## Status of the search among crystals that contain aluminium for a wanted effective hole mass

I have 13 crystals that contain aluminium to choose from, and I want one with an effective hole mass of 2.1 mₑ within 0.1 mₑ. I compute the effective hole mass for one candidate at a time, with PBE in the unnamed code.

Earlier calculations already provide the band gap of each candidate. I list these values here.

```
candidate           band gap (eV)
ScAlB2N4 (P-42m)             2.16
AlBAsN (P3m1)                0.38
LaSc2AlO6 (R3)               4.21
AlGaAg2Te4 (I-4)             0.57
ScAlO3 (R3c)                 4.72
Al2GaAs3 (Cmc2_1)            1.27
YAlGa4N6 (Cm)                2.00
Al5Ga4In3As12 (P1)           0.56
Al5GaAs3P3 (P31m)            1.36
Al2GaInN4 (P-4m2)            1.62
AlGa5N6 (R3)                 2.08
LiAlO2 (P4_12_12)            4.63
Al3InSb2P2 (Cm)              0.84
```

For crystals that contain aluminium, the effective hole mass is mostly larger where the band gap is larger, according to earlier results. This guided my choice.

I started with LiAlO2. Its effective hole mass comes out as 2.6 mₑ. The value is above the target. I therefore chose ScAlB2N4, with its smaller band gap of 2.16 eV, and got 1.6 mₑ. Since the result is too low, I moved to LaSc2AlO6, whose band gap is larger at 4.21 eV. The result is 2.2 mₑ. With this result, I have found the crystal I was looking for, after three runs.